# Searching point defects in crystals that contain oxygen for a given change in volume per atom

The task is to find, among 14 point defects in crystals that contain oxygen, one with a change in volume per atom of 2.53 % ± 0.20 %. The candidates are calculated one after another with r2SCAN in the unnamed code. The table below gives the distance to the site's neighbours of every candidate, taken from earlier calculations.

```json
[
  {"candidate": "MoO2", "crystal structure": "fluorite", "defect": "F-doped, cell of 48 atoms", "mean distance to neighbours (Å)": 2.2287},
  {"candidate": "Li2NbOsO6", "crystal structure": "R-3", "defect": "Ta-doped, cell of 40 atoms", "mean distance to neighbours (Å)": 1.9762},
  {"candidate": "Ti4O5", "crystal structure": "I4/m", "defect": "W-doped, cell of 36 atoms", "mean distance to neighbours (Å)": 2.1243},
  {"candidate": "Mg2ZnCd3O6", "crystal structure": "Cm", "defect": "Ni-doped, cell of 24 atoms", "mean distance to neighbours (Å)": 1.9631},
  {"candidate": "AlAgO2", "crystal structure": "Pna2_1", "defect": "S-doped, cell of 32 atoms", "mean distance to neighbours (Å)": 2.2492},
  {"candidate": "MnO", "crystal structure": "R-3m", "defect": "Cl-doped, cell of 28 atoms", "mean distance to neighbours (Å)": 2.4904},
  {"candidate": "ZnMoO4", "crystal structure": "P2/c", "defect": "Ag-doped, cell of 24 atoms", "mean distance to neighbours (Å)": 2.2181},
  {"candidate": "ZrHfTi2O8", "crystal structure": "Cmm2", "defect": "25% V", "mean distance to neighbours (Å)": 1.9574},
  {"candidate": "PbTiO3", "crystal structure": "P4mm", "defect": "8.33% V", "mean distance to neighbours (Å)": 1.9030},
  {"candidate": "Sr3Ti2O7", "crystal structure": "I4/mmm", "defect": "Ga-doped, cell of 48 atoms", "mean distance to neighbours (Å)": 1.9818},
  {"candidate": "Mg3Zn2O5", "crystal structure": "Immm", "defect": "In-doped, cell of 50 atoms", "mean distance to neighbours (Å)": 2.1902},
  {"candidate": "InGaZnO4", "crystal structure": "R3m", "defect": "Ir-doped, cell of 28 atoms", "mean distance to neighbours (Å)": 2.0434},
  {"candidate": "CoSO4", "crystal structure": "Cmcm", "defect": "Cl-doped, cell of 36 atoms", "mean distance to neighbours (Å)": 2.3096},
  {"candidate": "ZnWO4", "crystal structure": "P2/c", "defect": "Ga-doped, cell of 24 atoms", "mean distance to neighbours (Å)": 2.0204}
]
```

For point defects in crystals that contain oxygen, earlier results indicate that a larger distance to the site's neighbours mostly goes with a larger change in volume per atom. The search uses this relation.

The calculation for S-doped AlAgO2, the first candidate, gives a change in volume per atom of 3.53 %. Since the value exceeds the target, we turn to a crystal with a smaller distance to the site's neighbours, In-doped Mg3Zn2O5 (2.1902 Å). Its result is 2.61 %. With a result this close to 2.53 %, this crystal is the one looked for, and the search is complete.